The aim here is to find the number of layers at which WS2 (R3m) attains a minimum direct gap of 1.894 eV, to within 0.020 eV. The answer comes from calculations with LDA, run in FLEUR MaX-R8.1. Before these calculations, the structures were relaxed with a different method, PBE+D3(BJ). Calculations are available only at the following settings: 1, 2, 3 and 5 layers.

Starting at 2 layers gives a value of 1.820 eV.

Too low, then, though one run cannot tell which way to adjust. A second run at 3 layers produces 1.739 eV.

The last step went the wrong way, so the next run is at 1 layer, on the other side. It gives 1.906 eV.

This meets the target within the tolerance, and three runs were needed in all.